**Locating a wanted elastic constant C12 among crystals that contain calcium**

I ask which of 9 crystals that contain calcium has an elastic constant C12 of 34.2 GPa, within 5.0 GPa, and calculate the elastic constant C12 for one candidate at a time with MACE-MPA-0 in MACE 0.3.16. I list the mean nearest-neighbour distance of each candidate as found in earlier calculations.

<table>
<tr><th>candidate</th><th>structure</th><th>mean nearest-neighbour distance (Å)</th></tr>
<tr><td>CaZn2SbAs</td><td>P3m1</td><td>2.7170</td></tr>
<tr><td>CaCd2SbP</td><td>P3m1</td><td>2.8300</td></tr>
<tr><td>Ca2LiInO4</td><td>P4/mmm</td><td>2.1526</td></tr>
<tr><td>CaLu2CrO6</td><td>R-3</td><td>2.0330</td></tr>
<tr><td>CaLi4HgSn2</td><td>R-3m</td><td>2.8452</td></tr>
<tr><td>CaLaAlO4</td><td>I4mm</td><td>2.0612</td></tr>
<tr><td>CaMnB4C4</td><td>P4/m</td><td>1.7501</td></tr>
<tr><td>CaLi2Si2O6</td><td>R-3</td><td>1.7273</td></tr>
<tr><td>BaCaRu2O6</td><td>P4/mmm</td><td>2.1404</td></tr>
</table>

The choice is guided by a trend seen earlier for crystals that contain calcium. Where the mean nearest-neighbour distance is larger, the elastic constant C12 is mostly lower.

Beginning with CaLaAlO4, I get 88.5 GPa. Too high. I therefore pick Ca2LiInO4, whose mean nearest-neighbour distance is larger at 2.1526 Å, and obtain 115.9 GPa. The result for Ca2LiInO4 moved away from the target, against the rule of thumb, so mean nearest-neighbour distance is not all that counts. I continue the search. To bring the value down I take CaCd2SbP, whose mean nearest-neighbour distance of 2.8300 Å is larger. It yields 34.8 GPa. With this result the crystal matches the target, and I stop.